Finding a crystal with the right isotopically pure lattice thermal conductivity at 300 K among crystals that contain germanium

We have 8 crystals that contain germanium and want the one whose isotopically pure lattice thermal conductivity at 300 K is 49.12 W/(m K), within 2.00 W/(m K). Each candidate gets its own PBEsol calculation in the unnamed plane-wave code, one after another. To start with, this is the Debye temperature of each candidate from earlier calculations:

\begin{tabular}{lr}
\hline
candidate & elastic Debye temperature (K) \\
\hline
Si5GeSn2 (Cmm2) & 386.6 \\
Si3Ge3N8 (R-3m) & 979.6 \\
ZnAg2GeTe4 (I-4) & 182.5 \\
SiGe5N8 (R-3m) & 830.5 \\
ZnCu2GeTe4 (I-42m) & 222.1 \\
SiGeSn2O8 (Cmmm) & 658.5 \\
ZnGeAs2 (I-42d) & 321.7 \\
Cu2GeTe3 (Imm2) & 219.5 \\
\hline
\end{tabular}

We lean on earlier results for crystals that contain germanium here, which show that those with a higher Debye temperature mostly also have a higher isotopically pure lattice thermal conductivity at 300 K.

The first candidate is ZnAg2GeTe4, with an isotopically pure lattice thermal conductivity at 300 K of 2.08 W/(m K). The value is too low. The next choice is therefore Si3Ge3N8, which has a higher Debye temperature of 979.6 K, and its result is 50.20 W/(m K). That matches the target of 49.12 W/(m K), so this is the crystal the search was after.